This search targets a density of 6.34 g/cm³ (within 0.02 g/cm³) for NiS (NiAs type), varying the pressure. All runs use LDA in SIESTA. Runs can be performed at 0, 5, 10 and 15 GPa, but not at any intermediate setting.

We start at 0 GPa, which gives 6.03 g/cm³. So far the value is too low. We know that pressure raises the density, so the search continues with 10 GPa and obtains 6.34 g/cm³. This lies within the tolerance, which completes the search.